Looking among 12 crystals that contain selenium for a maximum zone-centre phonon frequency without LO shift of 160.1 cm⁻¹ within 5.0 cm⁻¹. Maximum zone-centre phonon frequency without LO shift is calculated for one candidate at a time, with optB88-vdW in CP2K 2026.2. Volume per atom for each candidate, from earlier calculations:

\begin{tabular}{lrr}
\hline
candidate & structure & volume per atom (Å³) \\
\hline
ScZnAsSe & R3m & 26.34 \\
As2Te2Se & R-3m & 28.05 \\
Zr3SeS5 & R3 & 23.15 \\
Sc6TeSe5 & P3m1 & 23.63 \\
BiSbTe2Se & R3m & 33.65 \\
HfWSe4 & Cm & 23.24 \\
GaInSe2 & P6\_3mc & 28.28 \\
WMoSe4 & P-6m2 & 21.52 \\
GaSe & C2/m & 26.16 \\
Al2TeSe2 & R3m & 24.32 \\
ZnPbSe2 & P3m1 & 31.23 \\
GeSe2 & CdI2 type & 23.91 \\
\hline
\end{tabular}

In earlier results for crystals that contain selenium, the maximum zone-centre phonon frequency without LO shift is mostly lower when the volume per atom is larger. This is used to pick candidates. Beginning with As2Te2Se, the result is 211.4 cm⁻¹. This is too high, so a crystal with a larger volume per atom is taken next: ZnPbSe2, whose volume per atom is 31.23 Å³. It gives 207.7 cm⁻¹. To bring the result down, BiSbTe2Se was tried, having a larger volume per atom of 33.65 Å³. It gives 162.1 cm⁻¹. That meets the target. The search ends with this crystal after three runs.